### Biaxial strain in the (001) plane at which Cr2Tl (I4/mmm) attains the wanted strain normal to the plane

The biaxial strain in the (001) plane at which the strain normal to the plane of Cr2Tl (I4/mmm) reaches -3.849 % within 0.500 % is sought. It is determined by PBE calculations with GPAW 26.7.0. Only -3, -1.5, +1.5 and +3 % are supported as settings for new runs.

The calculation at +1.5 % yields -2.137 %.
It is known that a crystal that is stretched in a plane usually gets thinner across it. With the current value too high, +3 % was therefore chosen next, and -3.811 % was obtained.
The target of -3.849 % is thus met within the tolerance, and the search is concluded after two runs.